## Screening crystals that contain oxygen by maximum zone-centre phonon frequency without LO shift

Target: a maximum zone-centre phonon frequency without LO shift of 1312 cm⁻¹, within 20 cm⁻¹, among 12 crystals that contain oxygen. Candidates were calculated one by one with MACE-MPA-0 in MACE.

From earlier calculations, the candidates have the following mean nearest-neighbour distances:

| candidate | structure | mean nearest-neighbour distance (Å) |
|---|---|---|
| LiZr2BiO6 | P4/mmm | 2.239 |
| LaTaSn2O6 | C2/m | 2.101 |
| LaYCO | R3m | 2.534 |
| Zn2Cd3GeO6 | P3m1 | 2.054 |
| SrCu2P2O6 | I4/mcm | 1.743 |
| Ca2ZrTiO6 | Pmm2 | 2.010 |
| KLaRu2O6 | I-42m | 2.118 |
| BaPt3O6 | Cmmm | 2.086 |
| Sr2NbBiO6 | Pmm2 | 2.113 |
| CuSn5O6 | Cm | 2.126 |
| Ca4B3SbO10 | Cm | 1.668 |
| LaSbO3 | P2_1/m | 2.120 |

Earlier results for crystals that contain oxygen suggest that the maximum zone-centre phonon frequency without LO shift is mostly lower where the mean nearest-neighbour distance is larger, and the search uses this as a guide. Starting with SrCu2P2O6, we obtain 984 cm⁻¹. The result is below the target, so we moved to Ca4B3SbO10, whose mean nearest-neighbour distance is smaller at 1.668 Å. It gives 1307 cm⁻¹. This meets the target of 1312 cm⁻¹, so it is the crystal in question.